**Finding a crystal with a given Fermi velocity among crystals that contain cobalt**

Among 12 crystals that contain cobalt, we looked for a Fermi velocity of 1.1 ×10⁵ m/s, within 0.1 ×10⁵ m/s. The Fermi velocity was computed with rVV10 in VASP for one candidate at a time.

The known mean atomic mass of every candidate is listed below.

```
candidate     structure  mean atomic mass (u)
CoSn          NiAs type                    89
NbCoSb     half-Heusler                    91
MnCoNiPb          F-43m                    95
FeCo2             P-3m1                    58
CoCu2Au           F-43m                    96
CoNi               R-3m                    59
MnCoNiGe          F-43m                    61
AlCo          CsCl type                    43
CoBN2             P-6m2                    24
MnCoNiSi          F-43m                    50
InCo2Ni          I4/mmm                    73
CoI2          CdI2 type                   104
```

The choice of candidates followed a trend from earlier results for crystals that contain cobalt. In these, the Fermi velocity mostly falls as the mean atomic mass rises. CoCu2Au was calculated first. It gives 1.6 ×10⁵ m/s. To lower the result, we chose CoI2, whose mean atomic mass is higher (104 u). This gives 1.1 ×10⁵ m/s. It is therefore the crystal we were looking for. The search took two runs.